This section seeks the strain along [0001] under uniaxial stress at which TaNbCN (P-6) attains a transverse strain of -0.421 %, to within 0.040 %, using PBE as implemented in VASP. Calculations are available only at -2, -1, +1 and +2 %, so the answer can be given only in terms of these settings.

At -1 %, the initial run produces 0.231 %. The value obtained so far is too high, and since a crystal that is stretched in one direction usually shrinks across it, the next run was placed at +1 %, which gave -0.220 %.

A linear estimate from the two latest runs gives about +1.9 % for the target, and the nearest available setting, +2 %, produces -0.424 %. This lies within the tolerance of the target, and the search therefore ends here.